For Sc2Si2O7 (C2/m), we want the biaxial strain in the (001) plane at which its strain normal to the plane equals -1.051 % within 0.200 %. Runs with PET-OMat-S+D3(BJ) in UPET 0.3.1 settle this. The settings available for the runs were -2, -1, +1 and +2 %, and no others.

Our first run is at +2 %, and it comes out at -2.014 %. The value so far is too low. Since a crystal that is stretched in a plane usually gets thinner across it, the next setting should lie on the side that corrects this, so we try +1 %, which gives -1.005 %. The result is within the tolerance, so the search is complete after two runs in total. From interpolation between the runs, exactly -1.051 % corresponds to roughly +1.05 %.